We run VASP 6.6.1 with r2SCAN+rVV10 at several values of the share of Pb replaced by Al until the lattice parameter a of Pb (fcc) lies within 0.0500 Å of 4.3045 Å. Runs are possible only at 0, 25, 75 and 100 %, and the search therefore stays within this set.

Starting at 100 %, we find 3.9927 Å. The first run uses the outermost setting and returns a value that is too low, so every remaining candidate lies on one side of it. The next run uses 75 % and gives 4.3390 Å. That meets the tolerance, so no further run is needed.